Calculations with HSE06 in PySCF are used to search 13 crystals that contain tin for one with a minimum direct gap of 0.48 eV, within 0.10 eV. Only one candidate is calculated at a time. Prior to these calculations, each crystal structure was relaxed with PBEsol.

The search is guided by the mean atomic mass, which is known for each candidate and given in the table below.

| candidate | mean atomic mass (u) |
|---|---|
| ZnSnSb2 (I-42d) | 107 |
| CdSnP2 (I-42d) | 73 |
| SnS (Pnma) | 75 |
| KSnAs (P6_3mc) | 78 |
| Ge2SnTe3 (P-3m1) | 108 |
| SiSn (wurtzite) | 73 |
| SnPbTeSe (R3m) | 133 |
| K2GeSnO4 (C2) | 42 |
| GeSnTe2 (R-3m) | 112 |
| SnPbO3 (P4mm) | 75 |
| GeSnO4 (Cmmm) | 43 |
| TiPdSn (half-Heusler) | 91 |
| GeSnO3 (Amm2) | 48 |

Earlier results for crystals that contain tin show that those with a higher mean atomic mass mostly have a smaller minimum direct gap. This is used to guide the choice of the next candidate.

1. For K2GeSnO4, taken first, the minimum direct gap comes out as 3.74 eV.
2. The value lies above the target. A candidate with a higher mean atomic mass is therefore needed, and Ge2SnTe3, with 108 u, is calculated, giving 0.27 eV.
3. A straight-line estimate gives a mean atomic mass of approximately 104 u for the target. Of the candidates left, ZnSnSb2 lies nearest, at 107 u, and a value of 0.46 eV is found.

This crystal meets the target within the tolerance, and no further candidates are examined after three runs.